**A target Debye temperature sought within crystals of space group P2 that contain germanium**

The question addressed here is which of 8 crystals of space group P2 that contain germanium reaches a Debye temperature of 493.4 K, with a tolerance of 8.0 K. It is answered by calculating the Debye temperature with PET-OMat-S in UPET 0.3.1, candidate by candidate. The mean atomic mass of each candidate is already known and is listed below.

| candidate | mean atomic mass (u) |
|---|---|
| ZrTiSi2Ge2 | 56.8 |
| HfTiSi2Ge2 | 71.3 |
| HfMn3Fe3SiGe5 | 69.4 |
| Hf2WGeO8 | 61.8 |
| Si4GeSn3 | 67.6 |
| HfMn3Fe3Ge6 | 72.8 |
| ZnAgAuGeTe4 | 119.2 |
| ZrHfTi2Si4Ge4 | 64.0 |

For crystals of space group P2 that contain germanium, previous results show a tendency for the Debye temperature to be lower where the mean atomic mass is higher. This is used to guide the search. The initial calculation, for HfMn3Fe3Ge6, returns 422.9 K. Too low. The search turns to Hf2WGeO8, whose mean atomic mass of 61.8 u is lower, and finds 264.5 K. With Hf2WGeO8, the value departs from the target rather than approaching it, so the mean atomic mass cannot be the sole guide. The search is continued. With the value too low, ZrTiSi2Ge2 is chosen next for its lower mean atomic mass of 56.8 u. The calculation returns 488.4 K. This is close enough to the target of 493.4 K, and the search concludes with this crystal after three runs.